This search covers 13 crystals that contain tin and targets an effective electron mass of 0.217 mₑ within 0.020 mₑ. The effective electron mass is calculated for each candidate in turn, with PBEsol in VASP. From earlier calculations, the candidates have the following values of minimum direct gap.

| candidate | minimum direct gap (eV) |
|---|---|
| HfSn3O6 (P4/mmm) | 1.756 |
| CsLuSn2O6 (I-42m) | 0.878 |
| Cd2GeSn2O8 (C2/m) | 0.782 |
| ZrPdSn (half-Heusler) | 1.025 |
| Sr3HfSnO7 (I4mm) | 3.406 |
| SrTi2SnO6 (Fm-3m) | 1.521 |
| SrSnF4 (R-3m) | 3.881 |
| Ge3SnO8 (R-3) | 1.193 |
| Hf2TiSnO8 (Immm) | 1.861 |
| Sc2SnPbO6 (R3) | 2.284 |
| Hf3SnO8 (Pmm2) | 2.803 |
| Ge2SnN4 (P2_1/m) | 1.156 |
| TiSiGeSnO8 (Imm2) | 1.915 |

Among crystals that contain tin, a larger minimum direct gap has mostly gone with a larger effective electron mass in earlier results. We use this to pick candidates. The first result, for Hf3SnO8, is 0.449 mₑ. The result is above the target. Next is Sc2SnPbO6, with a smaller minimum direct gap of 2.284 eV, giving 0.752 mₑ. Against expectation, Sc2SnPbO6 moved the result away from the target. The minimum direct gap is clearly only part of the picture, and we continue. To bring the value down, the search moves to a smaller minimum direct gap and takes Cd2GeSn2O8 (0.782 eV), which gives 0.194 mₑ. Drawing a straight line through the latest two results gives a minimum direct gap of about 0.844 eV. We calculate CsLuSn2O6 (0.878 eV) and obtain 0.226 mₑ. This crystal is the one we were looking for, and the search ends here after four runs.